### Selecting from crystals of space group Cm by band gap

Exercise: which of 11 crystals of space group Cm has a band gap of 1.46 eV, within 0.05 eV? The band gap is calculated one candidate at a time with PBE+D4 in VASP 6.6.1. Structural relaxation was carried out separately, with PBE, prior to these calculations. Known values of the mean atomic mass for the candidates are as follows.

| candidate | mean atomic mass (u) |
|---|---|
| Mg4CdO5 | 29 |
| Zn4CdO5 | 45 |
| Zn4B3SbO10 | 32 |
| Mg2Zn2CdO5 | 37 |
| MgZn3CdO5 | 41 |
| GaInO3 | 47 |
| Hg4B3SbO10 | 62 |
| Zn6Al3GaO12 | 33 |
| Cd4B3SbO10 | 42 |
| AlGaIn2N4 | 48 |
| Mg3ZnCdO5 | 33 |

For crystals of space group Cm, earlier results indicate that the band gap is mostly smaller where the mean atomic mass is higher. The choice of candidates follows this trend. The first candidate is Mg2Zn2CdO5. Its band gap comes out as 1.13 eV. The result is below target, so a lower mean atomic mass is called for. Zn4B3SbO10 has 32 u and comes out at 2.32 eV. This result is too high. A crystal with a higher mean atomic mass is tried next. That is Zn6Al3GaO12, with a mean atomic mass of 33 u. It gives 1.46 eV. The search therefore ends with this crystal.